**Ionisation energy across films that contain aluminium: locating a match**

Which of 11 films that contain aluminium has an ionisation energy of 5.80 eV, within 0.05 eV? Candidates are calculated one by one with SCAN in VASP. All crystals were relaxed with r2SCAN first.

For each candidate, earlier calculations have already given the band gap:

\begin{tabular}{lrrr}
\hline
candidate & crystal structure & film & band gap (eV) \\
\hline
Al4GaAsP4(11-20) & R3m & 5.8 Å & 0.7 \\
AlGa2Sb3(11-20) & P3m1 & 8.8 Å & 0.8 \\
Al3Ga2Sb5(100) & Imm2 & 8.7 Å & 0.9 \\
Al2BAsP2(100) & Imm2 & 7.3 Å & 1.2 \\
Al2Se3(010) & Cc & 10.0 Å & 2.3 \\
AlP(110) & zinc blende & 5.8 Å & 0.7 \\
Al4GaSb5(100) & Imm2 & 6.5 Å & 0.2 \\
Al2SiGeO7(010) & Cm & 3.9 Å & 1.7 \\
Al6SbAs3P2(010) & Cm & 6.1 Å & 1.1 \\
AlSb(110) & zinc blende & 6.6 Å & 0.2 \\
TaAlO4(001) & P2/c & 9.8 Å & 3.4 \\
\hline
\end{tabular}

The choice rests on earlier results for films that contain aluminium. There, the ionisation energy is mostly higher where the band gap is larger.

Starting with Al3Ga2Sb5(100) gives 4.91 eV. Too low. A crystal with a larger band gap comes next: Al2SiGeO7(010), at 1.7 eV. It gives 5.98 eV. Too high. A crystal with a smaller band gap comes next: Al2BAsP2(100), at 1.2 eV. It gives 5.81 eV. The search ends here, after three runs. This crystal is the one sought.